## The share of Se replaced by Te at which HgPbSe2 (P-4m2) reaches a target volume per atom

At which share of Se replaced by Te does the volume per atom of HgPbSe2 (P-4m2) reach 35.98 Å³, within 0.40 Å³? r2SCAN calculations in the unnamed code answer this. Runs are possible at 0, 25, 50, 75 and 100 %, and at no other setting.

At 50 %, the first calculation yields 37.75 Å³. Since the value is too high and the direction unknown, we add a run at 0 %. It returns 34.53 Å³. The linear estimate from the last two runs points to about 23 %. We run at 25 %, the closest available setting, and obtain 35.94 Å³. This matches the target 35.98 Å³ within the tolerance, so no further run is needed. The search uses three runs.